Finding a given interlayer binding energy within sheets that contain selenium

The aim is to find, among 11 sheets that contain selenium, one with an interlayer binding energy of 0.3298 J/m², within 0.0080 J/m². Candidates are calculated one by one with LDA in Quantum ESPRESSO.

The layer spacing of every candidate is known from earlier calculations:

```
candidate                           form  layer spacing (Å)
PtTeSe           turned 180°, Te over Te              5.267
SnSe2      parallel, Se over a deeper Se              5.807
NbSe2      turned 180°, Se over a hollow              6.050
Ga2TeSe    turned 180°, Te over a hollow              7.922
MoTeSe        parallel, Se over a hollow              6.653
WSe2       turned 180°, Se over a hollow              6.565
PtSe2      parallel, Se over a deeper Se              4.850
WSeS               turned 180°, S over W              6.226
MoSe2         parallel, Se over a hollow              6.342
NbTeSe     turned 180°, Se over a hollow              6.338
ZrSeS             turned 180°, S over Zr              5.915
```

For sheets that contain selenium, earlier results show layer spacing and interlayer binding energy mostly moving in opposite directions. A larger layer spacing therefore points to a lower interlayer binding energy. The first run, on SnSe2, yields 0.2303 J/m². This is too low, so the next candidate has a smaller layer spacing: PtSe2, at 4.850 Å. It gives 0.3326 J/m². This is the crystal the search was looking for.